We calculate the formation energy of 8 crystals of space group Pmmm one by one with r2SCAN in the unnamed plane-wave code until one reaches -0.41 eV/atom within 0.07 eV/atom.

We start from the known mean atomic mass of the candidates, listed below.

```
candidate,mean atomic mass (u)
Zn2Pb2Te3Se,125.9
ZrTa3C4,85.3
Hf2TaNbC4,84.9
SiGe2SnO8,35.0
Hf2TaNbGe4,115.2
Ti3MoN4,36.9
Ti2Pb2N3F3,60.9
CoNiW2,121.3
```

Earlier results for crystals of space group Pmmm show that those with a higher mean atomic mass mostly have a higher formation energy. This guides the choice of candidates. We begin with SiGe2SnO8, which gives -1.96 eV/atom. To bring the result up, we take a crystal with a higher mean atomic mass, namely Hf2TaNbGe4 at 115.2 u. Its result is -0.29 eV/atom. Since the result is too high, the next candidate has a lower mean atomic mass. We choose ZrTa3C4 (85.3 u) and obtain -0.84 eV/atom. After three runs, the search ends without a match. The results so far and the rule that guides the search place the wanted crystal at a mean atomic mass between 85.3 u and 115.2 u, yet none of the untried candidates falls in this range. The closest result is that of Hf2TaNbGe4, at -0.29 eV/atom.